Which strain along the line at right angles to a shortest lattice vector under uniaxial stress brings the band gap of MoO3 (single layer) to 2.978 eV within 0.020 eV? HSE03 runs in VASP decide it. Geometries come from an earlier relaxation with PBE. Settings other than -1, -0.5, 0, +0.5 and +1 % cannot be run.

The first setting, +1 %, gives 3.090 eV.

Value too high at the extreme setting of the first run. That leaves settings on one side only. Next: +0.5 %, giving 2.985 eV.

+0.5 % meets the target: 2.985 eV, against 2.978 eV, after two runs.